### Searching silicon vacancies for a chosen defect formation energy

Among 11 silicon vacancies, we look for a defect formation energy of 1.524 eV, within 0.100 eV. Calculations with PBEsol in VASP handle one candidate at a time. Previous work has computed the outward shift of the neighbours for each candidate. The table collects these values.

| candidate | crystal structure | defect | mean outward shift of neighbours (Å) |
|---|---|---|---|
| Si11C | Cm | Si vacancy (site 2 of 11), cell of 35 atoms | −0.387 |
| NiPdSi4 | R-3m | Si vacancy (10-fold site), cell of 23 atoms | −0.029 |
| LaMnSi | P4/nmm | Si vacancy, cell of 23 atoms | −0.116 |
| SiB3 | Imma | Si vacancy (site 2 of 2), cell of 31 atoms | 0.203 |
| NbWMoSi6 | Fmm2 | Si vacancy (next to 3 Mo, 1 Nb, 5 Si and 1 W), cell of 26 atoms | 0.003 |
| Be2Si2As3P | Pm | Si vacancy (next to 3 As and 1 P), cell of 31 atoms | −0.181 |
| LaNbSi2O8 | I-4m2 | Si vacancy (site 1 of 2), cell of 35 atoms | 0.405 |
| Si2Sn3 | R-3m | Si vacancy (next to 4 Sn), cell of 29 atoms | −0.484 |
| Si3Sn2 | R3m | Si vacancy (site 6 of 6), cell of 29 atoms | −0.459 |
| ZrSiS | P4/nmm | Si vacancy, cell of 23 atoms | −0.011 |
| Si11Ge | Pmm2 | Si vacancy (site 6 of 7), cell of 23 atoms | −0.254 |

The choice of candidates draws on a trend seen in silicon vacancies. There, a larger outward shift of the neighbours mostly goes with a higher defect formation energy.

The first candidate is the Si vacancy in Si11Ge. Its defect formation energy comes out at 3.400 eV.

That is too high, so the next candidate should have a smaller outward shift of the neighbours. The choice is the Si vacancy in Si3Sn2, whose outward shift of the neighbours is −0.459 Å. It gives 1.540 eV.

This crystal matches 1.524 eV closely enough. The search is over.